For GeSn3O8 (Immm), we look for the biaxial strain in the (100) plane that brings the band gap to 1.10 eV, allowing a tolerance of 0.01 eV. Each run is a calculation with TPSS in VASP 6.6.1. For the structures themselves we relied on a previous relaxation with r2SCAN. We should keep in mind that runs can only be made at the following settings: 0, +0.5, +1 and +1.5 %.

We begin at +0.5 % and obtain 1.14 eV. We are too high, but one run does not show which direction lowers the value. A second run at +1.5 % gives 1.07 eV. A straight line through the last two runs reaches the target at about +1.07 %. The nearest available setting is +1 %, and it gives 1.10 eV. This is within the tolerance, and the search is complete after three runs.

Set out in sequence, the runs just described are as follows.

```
strain (%)  band gap (eV)
0.5                  1.14
1.5                  1.07
1                    1.10
```